### Setting the lattice parameter c of AlAsO3 (R3m) by varying the pressure

We search for the pressure that sets the lattice parameter c of AlAsO3 (R3m) to 6.78 Å within 0.01 Å. Each run uses SevenNet-l3i5+D3(BJ) in SevenNet. Calculations are available only at 0, 1.5, 3, 4.5 and 6 GPa.

At 3 GPa, the first calculation yields 6.82 Å. The current result is too high. It is known that pressure usually shortens the lattice parameters. This points to 6 GPa, which yields 6.75 Å. Fitting a straight line to the last two points gives roughly 4.7 GPa. The nearest setting we can use is 4.5 GPa. It returns 6.78 Å. This is within the tolerance, so no further run is needed.